At which biaxial strain in the (0001) plane does the maximum zone-centre phonon frequency without LO shift of Y (hcp) reach 162.7 cm⁻¹, within 0.5 cm⁻¹? Calculations with r2SCAN in GPAW 26.7.0 answer this. For this question the available settings are -2, -1, 0, +1 and +2 %. No other values can be computed.

Starting at 0 %, the calculation gives 158.8 cm⁻¹. The value is too low, but one run alone does not show the direction. A run at -2 % follows and gives 152.3 cm⁻¹.

Following a straight line through the last two runs, the target lies near +1.2 %. The next run uses +1 %, the nearest setting, and gives 160.9 cm⁻¹. A straight line through the last two runs reaches the target at about +1.6 %. The nearest available setting is +2 %, which gives 162.5 cm⁻¹. The result lies within the tolerance, and the search stops here.